The share of Sb replaced by P at which the volume per atom of AlSb (zinc blende) reaches 20.2 Å³ within 0.4 Å³ is sought. It is determined by PBEsol calculations with Quantum ESPRESSO 7.5. The settings available for runs are limited to 0, 25, 50, 75 and 100 %.

A first run is made at 25 %, giving 26.7 Å³.

Since the result is too high and one run does not show the direction, 0 % is tried next. The result is 29.1 Å³.

A straight line through the last two runs reaches the target at about 93 %. The nearest available setting is 100 %, which gives 20.4 Å³.

The target is met at 100 % with 20.4 Å³. In all, three runs were made.